### Nb2CuRu (P4/mmm): Fermi velocity against strain along [001] under uniaxial stress

We look for the strain along [001] under uniaxial stress at which Nb2CuRu (P4/mmm) has a Fermi velocity of 2.87 ×10⁵ m/s. A deviation of up to 0.01 ×10⁵ m/s is accepted. Each run is a PBEsol calculation with FLEUR MaX-R8.1. The crystal structures were relaxed beforehand with r2SCAN. Runs can be done at -3, -2, -1 and 0 % and nowhere else. Any answer has to come from one of these settings.

Starting point: −1 %. This gives 2.95 ×10⁵ m/s.

Too high so far. We do not yet know which way to move, so we test −2 %. This gives 2.87 ×10⁵ m/s. That is close enough to 2.87 ×10⁵ m/s. We stop after two runs.